Aim: find the biaxial strain in the (0001) plane at which BaCu4As2 (R-3m) has a density of 7.084 g/cm³, within 0.020 g/cm³. Calculations with r2SCAN in VASP 6.6.1. Settings that can be run are limited to -1.6, -0.8, 0, +0.8 and +1.6 %.

Run 1, at 0 %, gives 7.172 g/cm³. Current value: too high. Since stretching a crystal usually lowers its density, the next setting is +1.6 %. Result: 7.014 g/cm³. From a linear estimate through the last two points, the target lies at about +0.89 %. The nearest setting available is +0.8 %, which gives 7.093 g/cm³. That meets the target: at +0.8 %, 7.093 g/cm³, after three runs.